At which pressure does the band gap of NaN3 (R-3m) reach 3.83 eV, within 0.02 eV? Answered by PBEsol calculations in VASP. The settings are limited to 0, 1.5, 3 and 6 GPa.

Start at 0 GPa, giving 4.00 eV.
Since the first run already sat at an end of the range and came out too high, the search can only move the other way. 3 GPa gives 3.83 eV.
This is within tolerance, and the search ends after two runs.